Using DD-RSH-CAM in the unnamed plane-wave code, I searched for the biaxial strain in the (11-20) plane at which the minimum direct gap of ZnS (P6_3mc) equals 3.86 eV, within a tolerance of 0.01 eV. All structures had first been relaxed with r2SCAN, and the calculations were made on those. Only the settings -0.8, 0, +0.8 and +1.6 % can be run, and no values in between.

The starting point was 0 %, where the result was 4.07 eV.

This value is too high. As one run does not show which way to go, I tried -0.8 % next, which gave 4.10 eV.

This step went in the wrong direction, so I tried +0.8 % on the other side. The result was 3.97 eV.

A linear estimate from the last two runs places the target at about +2.15 %. I ran the nearest available setting, +1.6 %, and obtained 3.86 eV.

As this is within the tolerance, no further runs were needed. The search took four runs in total.